**A screen of crystals with the antifluorite structure for a chosen density of states near the Fermi level**

The goal is a density of states near the Fermi level of 0.32 states/eV per atom, within 0.01 states/eV per atom, among 13 crystals with the antifluorite structure. Each candidate is calculated in turn, using MS2 in GPAW 26.7.0.

Below, each candidate is listed with its mean nearest-neighbour distance from earlier calculations.

| candidate | mean nearest-neighbour distance (Å) |
|---|---|
| Al2Au | 2.60 |
| Cu2C | 2.14 |
| Rh2Sb | 2.59 |
| Ga2Au | 2.63 |
| In2Cu | 2.70 |
| Sn2C | 2.71 |
| In2Au | 2.81 |
| Al2Cu | 2.48 |
| Rh2As | 2.46 |
| Al2Pt | 2.56 |
| Mg2Pb | 2.96 |
| Mg2Sn | 2.93 |
| Rh2P | 2.39 |

Among crystals with the antifluorite structure, a larger mean nearest-neighbour distance has mostly gone with a lower density of states near the Fermi level in earlier results, and the search uses this as a guide. A first run on Al2Pt yields 0.39 states/eV per atom. Too high. Moving to a larger mean nearest-neighbour distance, we try In2Cu (2.70 Å) and get 0.32 states/eV per atom. Here the search ends, since this is the crystal that was looked for.